**Finding the right volume per atom among crystals of space group R-3m that contain sulfur**

This section looks for a crystal among 10 crystals of space group R-3m that contain sulfur whose volume per atom is 26.3 Å³, give or take 0.3 Å³. Candidates are calculated one by one with rev-vdW-DF2 in VASP.

For guidance, the table below gives the known mean atomic mass of every candidate.

| candidate | mean atomic mass (u) |
|---|---|
| Pb4Bi2Te2S5 | 127.87 |
| Sn2SeS3 | 68.76 |
| NbS2 | 52.34 |
| Bi2Se2S | 121.59 |
| NbSeS | 67.98 |
| In2S3 | 65.16 |
| AlS | 29.52 |
| Pb4Sb2Te2S5 | 114.45 |
| Pb4P2Te2S5 | 100.48 |
| GeBi2S4 | 88.40 |

Looking at earlier results for crystals of space group R-3m that contain sulfur, a higher mean atomic mass usually comes with a larger volume per atom. The search makes use of this.

Our first calculation, for Bi2Se2S, yields 27.9 Å³. With the result above the target, we try Pb4P2Te2S5, whose mean atomic mass of 100.48 u is lower. Its result is 25.2 Å³. A straight line through the last two results puts the target at a mean atomic mass of about 109.08 u. Of the remaining candidates, Pb4Sb2Te2S5 (114.45 u) comes closest, and it gives 27.8 Å³. No untried candidate has a mean atomic mass between 100.48 u and 114.45 u, which is where the results so far and the search rule place the wanted crystal. The search therefore ends here without a hit, with Pb4P2Te2S5 closest at 25.2 Å³.